Setting the density of LaCu2Si2 (I4/mmm) by adjustment of the strain along [110] under uniaxial stress

Calculations with CP2K, using LDA, are employed to determine the strain along [110] under uniaxial stress at which the density of LaCu2Si2 (I4/mmm) equals 6.48 g/cm³ to within 0.01 g/cm³. Calculations are, however, available only at 0, +1.5, +3 and +4.5 %, so the answer must be drawn from these settings alone.

A first calculation at +1.5 % produces 6.52 g/cm³. Because stretching a crystal usually lowers its density, a value that is too high indicates which side of the range to explore. The next run, at +3 %, yields 6.48 g/cm³. This falls within the tolerance, and the search concludes after two runs.